### Tuning the lattice parameter c of Al2SbAs (R3m) through the share of As replaced by P

Which share of As replaced by P gives Al2SbAs (R3m) a lattice parameter c of 7.192 Å? We accept any result within 0.006 Å. To find out, we run PBEsol calculations in VASP 6.6.1. Keep in mind that only a few settings are available. They are 0, 33.3, 66.7 and 100 %.

Let us start with 33.3 %. The result is 7.230 Å.
We are too high. A single run cannot show the right direction. The second run, at 66.7 %, gives 7.190 Å.
We have hit the target within the tolerance. The search is over.
Interpolating between our results gives a more precise estimate. The value 7.192 Å would be reached at roughly 65.0 %.